The aim is to find the biaxial strain in the (0001) plane at which Al2InP3 (P3m1) has a mean nearest-neighbour distance of 2.399 Å, within 0.001 Å. Method: GFN1-xTB in tblite. The search is limited to -3.6, -2.4, -1.2 and 0 %, as runs at other settings are not possible.

Starting at 0 % gives 2.423 Å. -2.4 % comes next, because stretching a crystal usually moves its atoms apart and the value so far is too high. It gives 2.412 Å.

Still short of the target after a step in the right direction. At -3.6 % the result is 2.399 Å. That result is close enough to 2.399 Å. The search stops after three runs.

The table gives every run from this text in the order it was made.

| strain (%) | mean nearest-neighbour distance (Å) |
|---|---|
| 0 | 2.423 |
| -2.4 | 2.412 |
| -3.6 | 2.399 |